# Finding a suitable mean nearest-neighbour distance among crystals that contain tin

This example searches 14 crystals that contain tin for a mean nearest-neighbour distance of 2.868 Å, within 0.030 Å. Using SevenNet with SevenNet-l3i5, we calculate the candidates one by one.

The mean atomic mass is already known for every candidate and is listed in the table below.

```
candidate       structure  mean atomic mass (u)
NbGaSn2O6          P4/mmm                 49.60
ZrSnTe4             P-4m2                120.06
Al2SnPbO6           I-42m                 47.59
Mg3HfSn2O9         P4/mmm                 42.19
Ca2Hf4ZnSnO12        Immm                 58.51
Pt3Sn          Cu3Au type                175.99
InCuPtSn            F-43m                123.04
SnPbF4               R-3m                 66.98
SrHfTiSnO6           Pmm2                 52.87
PdSn4                Ccce                116.25
Ge2SnS3             P-3m1                 60.02
Si5GeSnC5            P3m1                 32.65
BaSrMnSnO6           P3m1                 49.46
GeSnPbC              P3m1                102.64
```

For crystals that contain tin, a higher mean atomic mass has mostly gone together with a larger mean nearest-neighbour distance in earlier results. We use this to decide which candidate to try. First we calculate GeSnPbC and obtain 2.403 Å. Below the target: a higher mean atomic mass is needed, and Pt3Sn, at 175.99 u, gives 2.874 Å. This matches the target within the tolerance, so this crystal is the one we were looking for.